The task is to find, among 12 crystals that contain fluorine, a crystal with a minimum direct gap of 9.83 eV, to within 0.20 eV. Each candidate is calculated separately with HSE06 in Quantum ESPRESSO. All structures had been relaxed beforehand with PBEsol.

The mean atomic mass needs no new calculation. Its values for all candidates are:

```
candidate         structure  mean atomic mass (u)
LaOF                 P4/nmm                 57.97
Cs2PdF6               Fm-3m                 54.03
KF                rock salt                 29.05
LiNbF6                  R-3                 26.73
K2HF                 P4/mmm                 24.55
CaMgF4               P4/mmm                 23.40
LaSF                 P4/nmm                 63.32
CsCdF3     cubic perovskite                 60.46
CsCaF3     cubic perovskite                 46.00
Cs2PtF6               Fm-3m                 63.88
YF3               ReO3 type                 36.48
AlF3              ReO3 type                 20.99
```

Earlier results for crystals that contain fluorine show that those with a higher mean atomic mass mostly have a smaller minimum direct gap. This guides the choice of the next candidate. The first candidate is CsCdF3. Its minimum direct gap comes out as 6.52 eV. The value is too low. YF3, with a lower mean atomic mass of 36.48 u, comes next and gives 9.70 eV. The result matches the target of 9.83 eV, so this is the crystal sought. The search ends after two runs.